The question is at what biaxial strain in the (001) plane the minimum direct gap of In2SiGeO7 (Cm) equals 2.456 eV, give or take 0.020 eV. Each run is a PBE calculation in CP2K 2026.2. The structures come from an earlier relaxation with r2SCAN. Keep in mind that runs are restricted to -1.5, 0, +1.5 and +3 %.

A first run at +1.5 % comes out at 2.324 eV.

That falls short of the target. A second run at 0 % should show the direction, and it gives 2.467 eV.

Good enough. The search is finished.